### The thickness of a film with (11-20) faces at which NiPt (WC type) reaches a target mean nearest-neighbour distance

The mean nearest-neighbour distance of NiPt (WC type) is to be brought to 2.52 Å, within 0.01 Å, by adjusting the thickness of a film with (11-20) faces. Each setting is calculated with MEAM using LAMMPS. Calculations are available only at the following settings: 5.4, 6.7, 8 and 9.4 Å.

The first run, at 5.4 Å, gives 2.48 Å. The first run was made at a setting at one end of the range, and its value was too low, so only settings on one side remain. The next run therefore uses 8 Å, which gives 2.50 Å. This is closer, but not yet close enough, so 9.4 Å is tried next, further in the same direction. It gives 2.52 Å. The result agrees with the target of 2.52 Å within the tolerance, so the search stops here.